Determination of the pressure that yields a prescribed lattice parameter a in Nb2C (CdI2 type)

At which pressure does the lattice parameter a of Nb2C (CdI2 type) come to 3.1107 Å, within 0.0030 Å? This is determined below with PBE in VASP. The settings considered here are restricted to 0, 3, 6 and 12 GPa.

At 12 GPa, a value of 3.0852 Å is obtained.

It is known that pressure usually shortens the lattice parameters. With the current value too low, the calculation was therefore repeated at 6 GPa, which yielded 3.1090 Å. With this value, the target of 3.1107 Å is met within the tolerance, so the search was ended after two runs.